Finding the wanted minimum direct gap among crystals that contain tantalum

We search 11 crystals that contain tantalum for a minimum direct gap of 4.298 eV, with a tolerance of 0.100 eV. Candidates are calculated one by one using WC in FLEUR. The geometries used here come from earlier relaxations with PBEsol. The mean atomic mass of every candidate is already known and is listed below.

| candidate | structure | mean atomic mass (u) |
|---|---|---|
| Ta2Cd2O7 | Fd-3m | 63.5 |
| Sr2TaInO6 | Fm-3m | 56.7 |
| TaCu3S4 | P-43m | 62.5 |
| CaTa2O6 | P-31m | 55.3 |
| TaAlFe2 | Heusler | 79.9 |
| Ta2PbO6 | P-31m | 73.9 |
| Li2TaNbO6 | R3 | 38.4 |
| TaCu3Te4 | P-43m | 110.2 |
| YTaO4 | I4_1/a | 55.6 |
| TaN | I4_1md | 97.5 |
| Na2TaNbO6 | P4/mmm | 41.6 |

Earlier results for crystals that contain tantalum suggest a rule. Those with a higher mean atomic mass mostly show a smaller minimum direct gap, and this steers the choice.

Starting with Ta2PbO6, we get 3.075 eV. The value is too low. CaTa2O6, with a lower mean atomic mass of 55.3 u, comes next and gives 4.217 eV. With this result the target of 4.298 eV is met, and the search among the crystals is complete.